### Matching a chosen maximum atomic spin moment within crystals of space group Pc

One at a time, 9 crystals of space group Pc are calculated with PBEsol in VASP 6.6.1 until one has a maximum atomic spin moment of 1.75 μB, within 0.03 μB.

Each candidate has a known mean nearest-neighbour distance from earlier calculations. They are as follows.

\begin{tabular}{lr}
\hline
candidate & mean nearest-neighbour distance (Å) \\
\hline
ZrVS4 & 2.3975 \\
ZrVSe4 & 2.5228 \\
Fe3CoB4 & 1.9508 \\
TiNbO4 & 1.9870 \\
TiVO4 & 1.8545 \\
ZrVO4 & 1.9005 \\
CoNi2PdPt & 2.5243 \\
NbVO4 & 1.9334 \\
CoNiRhRu & 2.4796 \\
\hline
\end{tabular}

For crystals of space group Pc, earlier results link a larger mean nearest-neighbour distance with a larger maximum atomic spin moment in most cases. That trend steers the choice of candidate.

1. The search starts with Fe3CoB4, whose maximum atomic spin moment comes out at 1.39 μB.
2. Since the value is too low, TiNbO4 is chosen for its larger mean nearest-neighbour distance of 1.9870 Å. Its result is 0.44 μB.
3. For TiNbO4, the result moved away from the target rather than towards it. Mean nearest-neighbour distance is therefore not the whole story. The search continues. Since the value is too low, CoNi2PdPt is chosen for its larger mean nearest-neighbour distance of 2.5243 Å. Its result is 1.83 μB.
4. Linear estimate from the last two results: a mean nearest-neighbour distance of about 2.4934 Å. The closest remaining candidate is CoNiRhRu, at 2.4796 Å. It gives 1.73 μB.

This crystal is the one sought. The search is complete after four runs.